Which pressure gives SiSn (P6_3mc) a change in volume per atom of -9.863 %, within 0.300 %, is the question here, and calculations with GFN1-xTB in tblite settle it. Runs are available at 2, 4, 6 and 8 GPa and at no other settings.

At 6 GPa, the first calculation yields -7.965 %. The first value is too high, but the way down is not yet clear. A run at 2 GPa gives -3.421 %. Drawing a straight line through the two latest results puts the target near 7.7 GPa. At 8 GPa, the closest setting on offer, the result is -9.849 %. This meets the target of -9.863 % within the tolerance, so no further runs are needed.